Among 13 crystals of two elements, we looked for one with a minimum direct gap of 4.10 eV, within 0.20 eV. The minimum direct gap was calculated with DD-r2SCANH in VASP, candidate by candidate. A prior relaxation with r2SCAN+D3(BJ) supplied the crystal structures. Each candidate came with a known mean atomic mass, shown below.

```
candidate  structure  mean atomic mass (u)
NiO2       CdI2 type                 30.23
MoSe2       P6_3/mmc                 84.63
RuO4            C2/c                 33.01
C5F4          P2_1/c                 15.12
HgSe          P3_221                139.78
SnO2       CdI2 type                 50.24
H4C5          P2_1/c                  7.12
MoS2        P6_3/mmc                 53.36
C5Br4         P2_1/c                 42.19
GeO2       CdI2 type                 34.88
PdO2       CdI2 type                 46.14
InSe             R3m                 96.90
InS              R3m                 73.44
```

We relied on a trend seen in crystals of two elements. Where the mean atomic mass was higher, the minimum direct gap was mostly smaller. The next candidate was picked on that basis.

The search began with GeO2, which gave 6.98 eV.

This was too high. We picked InSe, with a higher mean atomic mass of 96.90 u. The result was 1.43 eV.

Fitting a straight line to the last two results gave a mean atomic mass of about 67.06 u. The next run was on InS, with 73.44 u. The value was 2.06 eV.

The value fell short, so we moved to a lower mean atomic mass. C5Br4, at 42.19 u, gave 3.71 eV.

The target window for mean atomic mass was set at 34.88 u to 42.19 u. It followed from the earlier results and the rule that guided the search. No candidate left untried had a mean atomic mass inside it. The nearest value was C5Br4's, 3.71 eV. The search ended there.